### Target density for ZnCdTe2 (P-4m2): a scan over biaxial strain in the (110) plane

The target is a density of 5.735 g/cm³ for ZnCdTe2 (P-4m2), with a tolerance of 0.010 g/cm³. The setting varied is the biaxial strain in the (110) plane. Each run uses r2SCAN in the unnamed plane-wave code. Only the settings -2.4, -1.2, 0, +1.2 and +2.4 % were available for the runs.

Run one is at −2.4 %, with a result of 5.769 g/cm³.

The result so far is too high. It is known that stretching a crystal usually lowers its density. The next run therefore uses −1.2 %. It gives 5.709 g/cm³.

The target of 5.735 g/cm³ is not reached within the tolerance by any available setting. It lies between the results of the neighbouring settings −2.4 % and −1.2 %. The nearer result is 5.709 g/cm³, obtained with −1.2 %. A linear estimate places the target at about −1.7 %.